At which biaxial strain in the (0001) plane does the mean nearest-neighbour distance of Si5Sn (P3m1) reach 2.3803 Å, within 0.0010 Å? We answer this with calculations using PET-OMAD-S in UPET 0.3.1. The calculations can be done only at -2.4, -1.2, 0, +1.2 and +2.4 %.

We start at 0 %. The result is 2.3853 Å. So far the result is too high. Since stretching a crystal usually moves its atoms apart, we move to −2.4 %. The result is 2.3741 Å. The last two runs give a linear estimate of about −1.1 %. The nearest available setting is −1.2 %. There we get 2.3797 Å. The value lies within the tolerance. We stop after three runs.

The following table summarizes each run from the steps above. Rows appear in the order of the calculations.

| strain (%) | mean nearest-neighbour distance (Å) |
|---|---|
| 0 | 2.3853 |
| −2.4 | 2.3741 |
| −1.2 | 2.3797 |